**Searching films with (010) faces for a crystal with a chosen ionisation energy**

Calculations with HSE06@PBE in GPAW 26.7.0, one candidate at a time, are used to find which of 10 films with (010) faces has an ionisation energy of 7.67 eV, allowing 0.20 eV. Before these calculations, the crystal structures had been relaxed with a different method, PBE. Each candidate's band gap has been calculated before, and those values are collected below.

| candidate | crystal structure | film | band gap (eV) |
|---|---|---|---|
| Zr2SO3(010) | – | 10 Å, S at the surface | 3.60 |
| GaInS3(010) | Cm | 7.7 Å | 2.94 |
| AlGaInAs3(010) | Cm | 8.3 Å | 1.84 |
| Mg2CdHgTe4(010) | Cm | 4.7 Å | 2.76 |
| SiGeO4(010) | P2_1/c | 6.6 Å | 4.65 |
| GeSnN2(010) | Ima2 | 7.8 Å | 1.91 |
| CaF2(010) | Pnma | 5.5 Å | 8.89 |
| AlBN2(010) | Cm | 5.3 Å | 3.13 |
| Ge2SiN4(010) | P2_1/m | 4.6 Å | 1.59 |
| GeSn2Te2Se(010) | P2_1/m | 4.3 Å | 1.26 |

In earlier calculations on films with (010) faces, a larger band gap has mostly been accompanied by a higher ionisation energy, which gives the search a sensible direction. The calculation begins with GeSnN2(010) and returns 5.02 eV. Being too low, the result points towards a larger band gap, so SiGeO4(010) is tried next. Its band gap is 4.65 eV, and it yields 9.86 eV. Joining the last two results with a straight line points to a band gap of about 3.41 eV. Among those still untried, Zr2SO3(010) (3.60 eV) is nearest, and its result is 7.62 eV. The result sits close enough to the target to settle the matter, and the search ends with this crystal after three runs.